### The formation energy of crystals that contain hafnium and the choice of a candidate

Among 14 crystals that contain hafnium, a crystal is sought whose formation energy is -2.8339 eV/atom, within 0.1000 eV/atom. Each candidate is calculated in turn with SevenNet-l3i5, using SevenNet 0.13.0.

For all candidates the mean atomic mass is known in advance, as listed here.

| candidate | structure | mean atomic mass (u) |
|---|---|---|
| ZrHfNb2O8 | P422 | 48.63 |
| ZrHfSn2Pb4O12 | Amm2 | 76.40 |
| HfZnIn2O6 | P-6m2 | 56.95 |
| BaSrHfSnO6 | F-43m | 61.81 |
| ZrHfO4 | R-3m | 55.62 |
| HfTiSi4 | F222 | 56.45 |
| Hf2N | rutile | 123.66 |
| Hf3SnS8 | P-4m2 | 75.89 |
| Zr2HfN3 | C2/m | 67.16 |
| HfTiO4 | I-4m2 | 48.39 |
| BaSrHf2O6 | Imm2 | 67.79 |
| HfNiRuSi2 | Cccm | 78.88 |
| Hf2NbMoN4 | I-4m2 | 75.23 |
| HfNb3O8 | P-42m | 48.77 |

Within crystals that contain hafnium, earlier data show that crystals with a higher mean atomic mass mostly also have a higher formation energy. This is used to direct the search. The calculation for ZrHfO4, the first candidate, gives a formation energy of -3.3711 eV/atom. This is too low, so a crystal with a higher mean atomic mass is taken next: Zr2HfN3, whose mean atomic mass is 67.16 u. It gives -1.7516 eV/atom. From a straight line through the last two points, a mean atomic mass of about 59.45 u is expected to meet the target. BaSrHfSnO6 comes closest at 61.81 u and gives -2.7929 eV/atom. This crystal fulfils the requirement. No further candidates are examined.